For KCl (rock salt), we look for the biaxial strain in the (110) plane giving a strain normal to the plane of -0.785 %, accepting results within 0.100 %. The calculations use AM05 in VASP 6.6.1. The workflow supports runs at the following settings only: -2, -1, +1 and +2 %.

At +2 %, the initial run yields -1.400 %. Because a crystal that is stretched in a plane usually gets thinner across it and the current value is too low, the workflow selects -1 % as the next setting. It returns 0.749 %. A straight line through the last two runs reaches the target at about +1.1 %. The nearest available setting is +1 %, which gives -0.719 %. As this falls within the tolerance, the search is complete after three runs.